This search goes through 12 crystals with the rutile structure to find a volume per atom of 44.7 Å³ within 1.0 Å³. The calculations use PBE in the unnamed code, one candidate at a time. The table gives the known mean atomic mass for every candidate.

```json
[
  {"candidate": "Na2Cd", "mean atomic mass (u)": 52.8},
  {"candidate": "SnS2", "mean atomic mass (u)": 60.9},
  {"candidate": "Mg2Be", "mean atomic mass (u)": 19.2},
  {"candidate": "BiS2", "mean atomic mass (u)": 91.0},
  {"candidate": "SnTe2", "mean atomic mass (u)": 124.6},
  {"candidate": "ZrSi2", "mean atomic mass (u)": 49.1},
  {"candidate": "TiO2", "mean atomic mass (u)": 26.6},
  {"candidate": "Pb2Bi", "mean atomic mass (u)": 207.8},
  {"candidate": "W2Mo", "mean atomic mass (u)": 154.5},
  {"candidate": "Rb2Al", "mean atomic mass (u)": 66.0},
  {"candidate": "Mg2O", "mean atomic mass (u)": 21.5},
  {"candidate": "SnSe2", "mean atomic mass (u)": 92.2}
]
```

Earlier results are available for crystals with the rutile structure. They show that the volume per atom mostly rises with the mean atomic mass, so a higher mean atomic mass points to a larger volume per atom. This guides the selection.

The first calculation, for BiS2, gives 28.0 Å³. The value lies below the target. The next choice is SnTe2, with a higher mean atomic mass of 124.6 u. It gives 36.8 Å³. From a straight line through the last two results, the target lies at a mean atomic mass of about 154.8 u. The next candidate is W2Mo, with 154.5 u. Its result is 20.1 Å³. W2Mo does not follow the rule of thumb, as its result moved away from the target. Other factors besides the mean atomic mass play a role. Since the value is too low, Pb2Bi is taken next for its higher mean atomic mass of 207.8 u. The result is 44.3 Å³. This value is within the tolerance. The search ends with this crystal, after four runs.